**The biaxial strain in the (0001) plane at which LiNbO3 (R-3c) reaches a target band gap**

This section looks at the band gap of LiNbO3 (R-3c). We look for the biaxial strain in the (0001) plane where it equals 2.552 eV, within 0.007 eV. All runs use PBEsol in GPAW. The crystal structures were relaxed with LDA before these calculations. Only the following settings are possible for the runs: -3, -1.5, 0, +1.5 and +3 %.

At 0 %, the first run gives 2.603 eV. This is too high. One run does not show which way to go. So we make a second run at −3 %. It gives 2.633 eV.

The last step went the wrong way. So the next run is at +3 %, on the other side. It gives 2.491 eV. One of the runs at 0 % and +3 % is too high and one is too low. So we choose +1.5 %, between them. The result is 2.555 eV. That is close enough to the target of 2.552 eV. The search stops here.